This entry searches 10 crystals of three elements for a maximum zone-centre phonon frequency without LO shift of 832.4 cm⁻¹ within 20.0 cm⁻¹, calculating one candidate at a time by LDA in Quantum ESPRESSO.

Known beforehand is the mean atomic mass of each candidate. It is listed here.

```
candidate,structure,mean atomic mass (u)
GaAl3N4,P3m1,25.84
Cd2SeS,P4/mmm,83.96
TiSnO3,cubic perovskite,42.91
Ca4P2O,I4/mmm,34.04
GaCuO2,P6_3/mmc,41.32
KGaF4,I-4m2,30.80
YTlS2,R-3m,89.35
Ga2BP3,P3m1,40.53
NbRuSi,half-Heusler,74.02
Sr2IBr3,P-6m2,90.31
```

I choose candidates with the help of earlier results for crystals of three elements: in these, the mean atomic mass and the maximum zone-centre phonon frequency without LO shift mostly move in opposite directions, so a higher mean atomic mass points to a lower maximum zone-centre phonon frequency without LO shift.

The first candidate is Sr2IBr3, and its maximum zone-centre phonon frequency without LO shift comes out as 185.5 cm⁻¹. Since the result lies below the target, I choose a candidate with a lower mean atomic mass. It is GaAl3N4 (25.84 u), and the result is 826.5 cm⁻¹. This crystal fits 832.4 cm⁻¹, and it ends the search after two runs.